**Search among crystals that contain magnesium for a set volume per atom**

The search covers 11 crystals that contain magnesium, and ends when a candidate with a volume per atom of 24.9 Å³, within 0.9 Å³, is found. Each PBE+D3(BJ) calculation is done in VASP 6.6.1. The candidates are listed below with their mean atomic mass, which is already known.

| candidate | mean atomic mass (u) |
|---|---|
| MgCl2 (Cmcm) | 32 |
| MgB2F8 (P-3m1) | 18 |
| MgHgSe10 (C2/m) | 85 |
| MgI2 (CdI2 type) | 93 |
| MgCl2 (P-4m2) | 32 |
| MgO (Pm-3n) | 20 |
| Mg3ZnO4 (R-3m) | 25 |
| Mg2H2O3 (P-3m1) | 14 |
| Mg2CdSn3O6 (P4mm) | 51 |
| Mg2PbI3Br3 (Pm) | 97 |
| MgPbO2 (P4mm) | 66 |

Earlier results for crystals that contain magnesium show that those with a higher mean atomic mass mostly have a larger volume per atom, which guides the choice of candidate.

The first candidate is MgI2, with a volume per atom of 33.5 Å³.

Since this lies above the target, the next candidate is MgPbO2, with a lower mean atomic mass of 66 u. It gives 16.8 Å³.

On a linear estimate, the target corresponds to a mean atomic mass near 79 u. Among the remaining crystals MgHgSe10 is closest, at 85 u, and its result is 24.8 Å³.

This is the crystal being sought, so the search ends here.